We have 13 crystals that contain silicon and want one whose minimum direct gap is 4.209 eV, plus or minus 0.200 eV. One candidate at a time, we calculate it with r2SCAN in VASP.

From earlier calculations, we already know the mean nearest-neighbour distance of each candidate:

```
candidate   structure  mean nearest-neighbour distance (Å)
ZrSi2GeO8        Imm2                                1.804
Si3SnO8            P3                                1.635
Si3Ge4Sn         Pmm2                                2.426
Si3Ge2Sn         P3m1                                2.410
GaSiCN           P3m1                                1.854
SiGe4Sn          P2_1                                2.447
SiGe4Sn         I-4m2                                2.480
Si3Ge4Sn         Amm2                                2.426
SiGe3            R-3m                                2.413
Si2SnO6          C2/c                                1.659
Si3Ge2SnN8         C2                                1.768
Si3SnO8          P2/m                                1.806
HfSi2GeO8        Immm                                1.824
```

The choice is guided by earlier results for crystals that contain silicon, in which a larger mean nearest-neighbour distance mostly came with a smaller minimum direct gap. Let's begin with Si3Ge4Sn (Amm2). Its minimum direct gap is 0.348 eV. We're under the target, so the next candidate should have a smaller mean nearest-neighbour distance. Si3SnO8 (P3) has 1.635 Å, and it comes out at 4.204 eV. That meets the target of 4.209 eV within the tolerance, so this crystal is the answer. The search took two runs.